## GeSnO4 (I-4m2) and strain along [001] under uniaxial stress: a step-by-step search for a wanted maximum zone-centre phonon frequency without LO shift

Suppose we want the maximum zone-centre phonon frequency without LO shift of GeSnO4 (I-4m2) to be 817.26 cm⁻¹, within 0.60 cm⁻¹. At which strain along [001] under uniaxial stress does this happen? We find out through calculations with r2SCAN, run in VASP 6.6.1. Only -1.2, 0, +1.2 and +2.4 % are available as settings for the runs, and any answer must be chosen from among them.

At +2.4 %, the starting point of the search, the result is 824.43 cm⁻¹.

Since the first run sat at the edge of the available settings and its value was too high, all remaining candidates lie on one side. Of these, +1.2 % comes next, and it gives 821.13 cm⁻¹.

Using a straight line through the last two points, we estimate that the target lies at about -0.2 %. The run at 0 %, the nearest available setting, yields 817.41 cm⁻¹.

This is close enough to 817.26 cm⁻¹ to count as a match, so no further runs are needed. In total we made three runs.